# Candidate crystals of the Cu3Au type for a prescribed density

The search covers 13 crystals of the Cu3Au type. The target is a density of 7.1 g/cm³ with a tolerance of 0.5 g/cm³, and each candidate is calculated singly with PBEsol in Quantum ESPRESSO 7.5.

The table below lists the candidates together with their mean atomic mass, which is already known.

| candidate | mean atomic mass (u) |
|---|---|
| Ag3Rh | 106.6 |
| MgAg3 | 87.0 |
| NbZn3 | 72.3 |
| LiAu3 | 149.5 |
| Sr3La | 100.4 |
| Cu3As | 66.4 |
| NbIr3 | 167.4 |
| AgPb3 | 182.4 |
| CuAg3 | 96.8 |
| Pd3Pt | 128.6 |
| Fe3Si | 48.9 |
| K3Ag | 56.3 |
| CoNi3 | 58.8 |

Earlier results for crystals of the Cu3Au type show that a higher mean atomic mass mostly goes with a higher density. This trend guides the choice of candidates.

The first candidate is AgPb3. Its density comes out as 11.4 g/cm³. The result is above the target. Moving to a lower mean atomic mass leads to LiAu3, whose mean atomic mass is 149.5 u. The calculation gives 15.7 g/cm³. For LiAu3, the value moved the wrong way. The mean atomic mass alone does not determine the result. Further candidates are examined. Since the result is too high, a candidate with a lower mean atomic mass is chosen. Cu3As has a mean atomic mass of 66.4 u and gives 8.8 g/cm³. The value exceeds the target, so the search moves to a lower mean atomic mass. The next candidate, Fe3Si, has 48.9 u. It yields 7.4 g/cm³. This crystal is therefore the one sought, and the search ends.